The task is to locate the biaxial strain in the (001) plane for which the volume per atom of ThSn3 (Cu3Au type) equals 26.44 Å³, with a tolerance of 0.02 Å³. All runs use rSCAN in VASP. Because the runs were restricted to -3, -2, -1 and 0 %, intermediate settings are not considered here.

Starting at 0 %, the calculation returns 26.65 Å³. As the result is too high and stretching a crystal usually gives it more volume, the search moves to -2 %. That run gives 26.44 Å³. Since the target of 26.44 Å³ is met within the tolerance, the search stops here.